For InAuSn (I4mm), we look for the thickness of a film with (110) faces that brings the surface energy to 0.31 J/m², within 0.01 J/m². Each run uses PBE in CP2K. The settings we can actually compute are 4.7, 7, 9.3 and 11.6 Å, and that is the full list.

At 4.7 Å, our first calculation gives 0.38 J/m².

Starting at an end of the range, we get a value that is too high. That leaves one direction to search in. 7 Å comes next and gives 0.31 J/m².

We are within the tolerance now, so we can stop. In total it takes two runs.